Our task is to find a crystal. It should have an elastic constant C33 of 87.0 GPa, within 9.0 GPa. The candidates are 10 crystals that contain aluminium, and we calculate them one by one with PET-OMat-S in UPET.

Before we start, let us look at what is known. Earlier calculations provide the formation energy of each candidate. The table lists them.

```
candidate            formation energy (eV/atom)
AlGaIn2Sb4 (P3m1)                        -0.106
ThAl2Au2 (P4/nmm)                        -0.728
ScAl3Ga2N6 (P3m1)                        -1.140
AlIn6Sb4P3 (R3m)                         -0.121
HfAlPd6 (P4/mmm)                         -0.771
Ti2Al3AgRu4 (P4mm)                       -0.600
Al2CuIr (P6_3mc)                         -0.535
Al4CuIr5 (P4/mmm)                        -0.744
ScAl8Co4 (I4/mmm)                        -0.510
Al6NiPtRh4 (P4/mmm)                      -0.973
```

For crystals that contain aluminium, a higher formation energy mostly goes with a lower elastic constant C33. Earlier results show this. It helps us pick the next candidate.

Our first choice is ScAl8Co4. For it we obtain 257.3 GPa.

This result is too high. So we pick a crystal with a higher formation energy. We choose AlGaIn2Sb4, whose formation energy is -0.106 eV/atom. It gives 81.8 GPa.

This crystal is the one we wanted. The search ends after two runs.